### Which of the films with (100) faces has the wanted band gap

Which of 12 films with (100) faces has a band gap of 2.22 eV, within 0.09 eV? The band gap is calculated for one candidate at a time, with LDA in Quantum ESPRESSO. The mean nearest-neighbour distance of every candidate is known from earlier calculations. Here they are.

```
candidate       crystal structure                     film  mean nearest-neighbour distance (Å)
TiO2(100)                    C2/m                   11.6 Å                               1.8292
GaIn2P3(100)                 Imm2                    4.0 Å                               2.3436
CoNi2Pd3(100)                C2/m                    6.4 Å                               2.4851
ZnO(100)                 P4_2/mnm                    8.3 Å                               1.8677
Hf3Ti2O10(100)                  –   9 Å, Ti at the surface                               1.9639
Ga3InO6(100)                    –  12 Å, In at the surface                               1.8629
WP(100)                      Pnma                    5.7 Å                               2.4144
BaZrGe2(100)               Pmn2_1                    5.8 Å                               2.7511
GaAlP2(100)                 P-4m2                    5.8 Å                               2.3219
ZnHgF4(100)                  Cmmm                   10.5 Å                               2.0471
Ni3Mo(100)                   Pmmn                    8.3 Å                               2.4346
WMoN2(100)                   Pnnm                    7.3 Å                               2.0869
```

The rule for films with (100) faces is simple. A larger mean nearest-neighbour distance mostly comes with a smaller band gap. So mean nearest-neighbour distance guides the search.

We begin with CoNi2Pd3(100) and get 0.00 eV. The result is below the target. We pick a crystal with a smaller mean nearest-neighbour distance. This is TiO2(100), at 1.8292 Å. It gives 2.80 eV. Linear estimate for the mean nearest-neighbour distance: about 1.9651 Å. Nearest remaining candidate: Hf3Ti2O10(100), with 1.9639 Å. Result: 1.55 eV. Draw a straight line through the last two results. It meets the target at a mean nearest-neighbour distance of about 1.8917 Å. So we try ZnO(100), whose mean nearest-neighbour distance is 1.8677 Å. It gives 1.16 eV. The result for ZnO(100) moved away from the target. This goes against the rule of thumb. So the mean nearest-neighbour distance is not all that counts. The search goes on. To bring the value up, the next crystal needed a smaller mean nearest-neighbour distance. I took Ga3InO6(100), with 1.8629 Å, and the result was 2.24 eV. So this is the crystal we wanted. It meets 2.22 eV.